Which value of the pressure gives CdNiO4 (Imma) the required density

We want the pressure that brings the density of CdNiO4 (Imma) to 5.3 g/cm³, with a tolerance of 0.1 g/cm³. To find it, we run calculations with LDA in CP2K at several settings. Only the settings 0, 3, 6 and 9 GPa are open to us, so we work with these.

As a starting point we take 0 GPa, which gives 4.6 g/cm³. The current value is too low, and pressure raises the density. Both together point to 3 GPa as the next setting. Running it gives 5.0 g/cm³. A linear estimate from the last two runs puts the target at roughly 5.2 GPa. The nearest setting we can use is 6 GPa, which gives 5.3 g/cm³. That is within the tolerance of the target, so no further runs are needed.